I searched 12 crystals of space group C2/m for one with a band gap of 0.56 eV, allowing 0.07 eV either way. The band gap of each candidate came from a separate LDA calculation in GPAW. The structures were not relaxed with the same method. That step had been done with HSE06+D3 beforehand. The table below gives the mean atomic mass of each candidate, which was known in advance.

```
candidate    mean atomic mass (u)
Bi6Te3Se4S2                   134
BiS2                           91
SbSe2                          93
Al2Te5                         99
Al2Se5                         64
Ga2Te5                        111
RuC3Br2O3                      38
SbS2                           62
ZrTiS4                         45
AsCl5                          42
Bi2TeSeS                      131
CuAgC4N6                       25
```

A helpful pattern from earlier work on crystals of space group C2/m is that those with a higher mean atomic mass mostly have a smaller band gap. We can use that to decide which candidate to try.

1. The first candidate is Al2Se5, and its band gap comes out at 1.13 eV.
2. The result is above the target. I therefore moved to a crystal with a higher mean atomic mass, namely SbSe2 (93 u), which gives 0.58 eV.

That is close enough to 0.56 eV, so the search stops with this crystal.